Among 12 crystals of space group Cmm2 that contain oxygen, one with a longitudinal speed of sound of 5.755 km/s (within 0.070 km/s) is sought. Candidates are calculated one after the other with SevenNet-l3i5 in SevenNet 0.13.0. Values of mean atomic mass are known in advance for all candidates and are shown below.

| candidate | mean atomic mass (u) |
|---|---|
| HfGe2SnO8 | 47.5 |
| Hf2SiGeO8 | 48.8 |
| HfTiTa2O8 | 59.7 |
| Mg2Bi3SbO12 | 55.0 |
| Mg2BiSb3O12 | 45.3 |
| HfTiTaNbO8 | 52.4 |
| SiGeSn2O8 | 38.8 |
| Ba3Ti2SnO9 | 51.4 |
| SiGePb2O8 | 53.6 |
| HfTiNb2O8 | 45.0 |
| Hf2TaWO8 | 70.8 |
| W2SiGeO8 | 49.7 |

Among crystals of space group Cmm2 that contain oxygen, longitudinal speed of sound mostly falls as mean atomic mass rises according to earlier results. This trend was used to pick the next candidate.

The search begins with HfGe2SnO8. Its longitudinal speed of sound comes out as 6.871 km/s.

As the result is above the target, HfTiTa2O8 was chosen next for its higher mean atomic mass (59.7 u). This gives 6.004 km/s.

Too high a value is obtained, so the search moves to a higher mean atomic mass. Hf2TaWO8, at 70.8 u, gives 5.801 km/s.

A value of 5.801 km/s is found for Hf2TaWO8, which meets the target. Three runs were made.